The task is to find, among 12 crystals that contain vanadium, a crystal with a density of 16.67 g/cm³, give or take 0.30 g/cm³. Calculations with PET-OMAD-S, carried out in UPET, are made for one candidate after another.

The following table gives the known mean atomic mass of each candidate.

| candidate | structure | mean atomic mass (u) |
|---|---|---|
| V6SiAs | Pm-3 | 51.08 |
| Ti2VPd3Ge3 | Amm2 | 75.98 |
| TiNb4VN6 | Pmm2 | 46.21 |
| VO | rock salt | 33.47 |
| ScVGaAs | Pmn2_1 | 60.14 |
| Ta3V | Fm-3m | 148.45 |
| V4Ge5Sn | I-4 | 68.56 |
| V10SiPbB4 | I422 | 49.25 |
| V3As | Pm-3n | 56.94 |
| NbV3Fe4Sb4 | P-43m | 79.68 |
| VW3 | Cmmm | 150.62 |
| ZrTi2VGe4 | Pmmm | 66.05 |

Among crystals that contain vanadium, a higher mean atomic mass has mostly gone together with a higher density in earlier results, and the search uses this to decide which candidate to try. The search begins with V3As, which yields 7.39 g/cm³. The result falls short of the target. We therefore choose Ta3V, with its higher mean atomic mass of 148.45 u, and the calculation gives 14.87 g/cm³. Because the last value is too low, the next candidate should have a higher mean atomic mass. VW3, at 150.62 u, is chosen and yields 16.59 g/cm³. Because this result meets the target of 16.67 g/cm³ within the tolerance, this crystal is the one the search was after.